Finding the biaxial strain in the (0001) plane that gives GaAlP2 (R3m) the wanted minimum direct gap

Here we search for the biaxial strain in the (0001) plane that gives GaAlP2 (R3m) a minimum direct gap of 2.2 eV, within 0.1 eV. Each run is a calculation with TASK in GPAW. Before these calculations, the crystal structures had been relaxed with a different method, PBEsol. One practical point before we go on: calculations can be done only at 0, +1.5, +3 and +4.5 %.

For a start, we try 0 %, which gives 3.0 eV. Here is what we know so far: the first run used the end of the range, and its value is too high. The remaining settings all lie on one side of it. Trying +1.5 % next, we get 2.6 eV. A straight line through the last two runs reaches the target at about +3.0 %. The nearest setting available is +3 %, and it gives 2.2 eV. This result is within the tolerance, and we are done after three runs.